## Finding a suitable formation energy among crystals that contain niobium

In this example we search 12 crystals that contain niobium for one with a formation energy of -0.876 eV/atom, within 0.080 eV/atom. Each candidate's formation energy is calculated in turn with r2SCAN in GPAW. The mean atomic mass is already known for all the candidates. It is listed below.

| candidate | mean atomic mass (u) |
|---|---|
| ZrNbC2 (Pmmn) | 52.04 |
| NbAlO4 (I-4m2) | 30.65 |
| Ta2NbC3 (P-3m1) | 81.81 |
| K2NbSbO6 (Amm2) | 38.89 |
| Ti2NbN3 (Pmmn) | 38.44 |
| Ta2NbVC2N2 (P3m1) | 69.72 |
| TaNbWC3 (I4mm) | 82.29 |
| Zr2TiNbSi4 (Pm) | 54.45 |
| TaNb2W3 (P1) | 153.05 |
| NbCuO3 (R-3c) | 40.89 |
| Zr2NbSiC4 (P3m1) | 43.94 |
| NbW3Si8 (Immm) | 72.43 |

Earlier results for crystals that contain niobium show that those with a higher mean atomic mass mostly have a higher formation energy. We use this to guide our choice.

The search starts with Ti2NbN3, for which we obtain -1.661 eV/atom.

That is too low, so we pick a crystal with a higher mean atomic mass: Ta2NbVC2N2, whose mean atomic mass is 69.72 u. It gives -0.781 eV/atom.

Too high. Following the rule of thumb, we move to a lower mean atomic mass and try ZrNbC2 (52.04 u), which gives -0.897 eV/atom.

This is within the tolerance, so this crystal is the one we were looking for.